Calculations with PET-MAD-S 1.6, performed in UPET 0.3.1, are used to locate the biaxial strain in the (001) plane at which ScAl2InO6 (P2_1/c) has a volume per atom of 10.70 Å³, within 0.02 Å³. Calculations are available only at the following settings: -1, -0.5, 0, +0.5 and +1 %.

The first run, at 0 %, gives 10.86 Å³.

It is well established that stretching a crystal usually gives it more volume. As the current result was too high, the setting −0.5 % was the sensible next choice, and it returned 10.79 Å³.

Drawing a straight line through the last two points places the target near −1.14 %. The run is made at −1 %, the nearest possible setting, and returns 10.71 Å³.

That is close enough to the target of 10.70 Å³, so the search stops after three runs.

All runs mentioned in the preceding account appear in the table below, listed in the order in which they were performed.

| strain (%) | volume per atom (Å³) |
|---|---|
| 0 | 10.86 |
| −0.5 | 10.79 |
| −1 | 10.71 |